Which biaxial strain in the (0001) plane brings the density of AlBN2 (P3m1) to 3.46 g/cm³, within 0.01 g/cm³? PBEsol calculations in ABINIT 10.8.3 give the answer. Settings are limited to -3.6, -2.4, -1.2 and 0 %.

A first run at 0 % yields 3.32 g/cm³. Because stretching a crystal usually lowers its density, a value that is too low points to -2.4 % as the next setting. It gives 3.45 g/cm³. The target, 3.46 g/cm³, is reached within tolerance, so the search ends here after two runs.